**Searching crystals that contain zinc for a wanted density**

I want to find which of 12 crystals that contain zinc has a density of 6.295 g/cm³, within 0.100 g/cm³. I calculate the density one candidate at a time with rev-vdW-DF2 in VASP. The candidates and their mean atomic masses, which are already known:

| candidate | structure | mean atomic mass (u) |
|---|---|---|
| ZnSnS2 | R3m | 62.05 |
| ZnPbSeS | Amm2 | 95.90 |
| Zn7GeO8 | Cm | 41.14 |
| Zn2SnTeSe2 | P3m1 | 89.17 |
| Zn3GeO4 | R3m | 41.60 |
| ZnFeTe2 | P-4m2 | 94.11 |
| Zn2Ge3Pb3O8 | P4mm | 68.64 |
| ZnSnPb2O5 | P3m1 | 75.39 |
| ZnPbBiBr | P-6m2 | 140.37 |
| Zn4Se3S | Pmm2 | 66.31 |
| Ba2ZnOsO6 | Fm-3m | 62.63 |
| ZnGeS2 | P4mm | 50.53 |

Earlier results for crystals that contain zinc show that those with a higher mean atomic mass mostly have a higher density. I use this to guide the choice. Starting with ZnPbSeS, I obtain a density of 6.737 g/cm³. That is too high, so I take a crystal with a lower mean atomic mass: Zn2SnTeSe2, with 89.17 u. It gives 5.512 g/cm³. Drawing a straight line through the two most recent results, the target corresponds to a mean atomic mass of roughly 93.47 u. Of the candidates left, ZnFeTe2 (94.11 u) is nearest, and its result is 6.287 g/cm³. This crystal meets the target within the tolerance, and I stopped after three runs.